The aim is to find, among 13 crystals of two elements, one with a mean nearest-neighbour distance of 2.288 Å ± 0.040 Å. Candidates are calculated one by one with MS-PBEl in VASP. The table below gives the known mean atomic mass for each candidate.

```json
[
  {"candidate": "Al2Co (antifluorite)", "mean atomic mass (u)": 37.63},
  {"candidate": "BeS (zinc blende)", "mean atomic mass (u)": 20.54},
  {"candidate": "NbS (I4_1md)", "mean atomic mass (u)": 62.48},
  {"candidate": "Si3Ge (R3m)", "mean atomic mass (u)": 39.22},
  {"candidate": "AlCu4 (I4/m)", "mean atomic mass (u)": 56.23},
  {"candidate": "Al2O3 (R-3c)", "mean atomic mass (u)": 20.39},
  {"candidate": "V3Mo (Fm-3m)", "mean atomic mass (u)": 62.19},
  {"candidate": "BAs (wurtzite)", "mean atomic mass (u)": 42.87},
  {"candidate": "HgSe (zinc blende)", "mean atomic mass (u)": 139.78},
  {"candidate": "InAg3 (I4/mmm)", "mean atomic mass (u)": 109.61},
  {"candidate": "CrB2 (P6/mmm)", "mean atomic mass (u)": 24.54},
  {"candidate": "Pd3Si2 (P-3m1)", "mean atomic mass (u)": 75.09},
  {"candidate": "InSb (Cmcm)", "mean atomic mass (u)": 118.29}
]
```

The choice is guided by earlier results for crystals of two elements. In these, the mean nearest-neighbour distance is mostly larger where the mean atomic mass is higher.

1. We start with InSb, which gives 2.984 Å.
2. The value is above the target, so we pick a lower mean atomic mass. Al2Co has 37.63 u and gives 2.437 Å.
3. The result exceeds the target. We move to Al2O3, with a lower mean atomic mass of 20.39 u, and get 1.868 Å.
4. The result falls short of the target. We move to CrB2, with a higher mean atomic mass of 24.54 u, and get 1.918 Å.

The search ends without a match. Based on the results so far and the search rule, the wanted crystal should have a mean atomic mass between 24.54 u and 37.63 u. No untried candidate falls in that range. The closest result was for Al2Co, at 2.437 Å.